At which share of Al replaced by Ti does the lattice parameter a of AlN (rock salt) reach 4.1629 Å, within 0.0070 Å? We answer this with calculations using PBEsol in VASP. Runs can be done at 0, 25, 50, 75 and 100 %, and at no other setting.

At 100 %, the first run gives 4.2063 Å.

The result of the first run, made at the edge of the range of settings, was above the target. This leaves settings on one side only. Of these, 75 % is run next, with the result 4.1817 Å.

A linear estimate from the last two runs puts the target near 56 %. We use the closest available setting, 50 %. It gives 4.1487 Å.

No available setting meets the tolerance. The settings 50 % and 75 % are neighbours, and the target of 4.1629 Å falls between their results. Of these, 50 % comes closest, with 4.1487 Å. Linear interpolation between them places the target at about 61 %.